## AlCuO2 (R-3m): setting the density by pressure

This brief seeks the pressure that brings the density of AlCuO2 (R-3m) to 5.238 g/cm³ within 0.010 g/cm³, using PBEsol in VASP 6.6.1. Calculations are restricted to 0, 2, 4, 6 and 8 GPa, with no values in between.

A first run at 0 GPa yields 5.124 g/cm³. Because pressure raises the density, a value that is too low points towards 2 GPa. That setting yields 5.182 g/cm³. From the last two runs, a linear estimate places the target at roughly 3.9 GPa. The run at 4 GPa, the nearest setting, yields 5.238 g/cm³. This is within the tolerance, so the search ends.